Search for a target minimum direct gap in a set of crystals of four elements

Among 13 crystals of four elements, a crystal with a minimum direct gap of 3.59 eV, within 0.10 eV, is sought. The candidates are calculated individually with PBE in GPAW 26.7.0. The table below lists the formation energy of each candidate, taken from previous calculations.

```
candidate            formation energy (eV/atom)
BaTa2Nb2O11 (R-3m)                      -2.7765
BaNb2Bi2O11 (R-3m)                      -1.7502
AlIn2Cu3O6 (C2/m)                       -1.3661
Ba2TaBiO6 (C2/m)                        -2.5093
CaZrSO2 (P4/mmm)                        -2.6211
Cs4NbGaBr12 (R-3m)                      -1.4173
Y2C2N4O (C2/c)                          -1.2872
Cs2SrPbCl6 (P4/mmm)                     -1.9574
Sr2ZrSnO6 (Amm2)                        -2.7256
ZrHfSi2O8 (C222)                        -2.8222
MgMoPb2O6 (Fm-3m)                       -1.7690
Ca4TeCI2 (C2/m)                         -1.0465
ZrHf2TiO8 (P2)                          -3.3363
```

Among crystals of four elements, a higher formation energy has in earlier results mostly gone together with a smaller minimum direct gap. The search makes use of this tendency.

1. AlIn2Cu3O6 is calculated first. Its minimum direct gap is 1.21 eV.
2. The result is too low, so a crystal with a lower formation energy is taken next: ZrHfSi2O8, with a formation energy of -2.8222 eV/atom. It gives 3.62 eV.

This is the crystal that was sought, and the search ends here.